For 12 crystals of space group Cm, the question is which one has a band gap of 0.907 eV, give or take 0.100 eV. The band gap of each candidate is calculated in turn with PBE in CP2K. Before these calculations, the crystal structures had been relaxed with PBEsol.

For each candidate, the table gives the mean atomic mass, which is known beforehand.

```
candidate   mean atomic mass (u)
Ge4TeSeS2                     70
Ga4SbAs3                      78
Al2Ga4P3N3                    39
HfSn3Se2S6                    74
HfWO5                         63
TiSiC2                        25
Ti3GeO8                       29
LaScNb2O8                     41
Ga3InO6                       42
GaIn4As5                      90
Ta5NbN3                      116
Al4GaAs5                      55
```

Within crystals of space group Cm, earlier results point to a smaller band gap for those with a higher mean atomic mass, in most cases. This serves as a guide in the search. First in line is GaIn4As5, with a band gap of 0.000 eV. That is too low, so a crystal with a lower mean atomic mass comes next: HfWO5, with 63 u. It gives 0.898 eV. That makes it the crystal sought, and the search stops after two runs.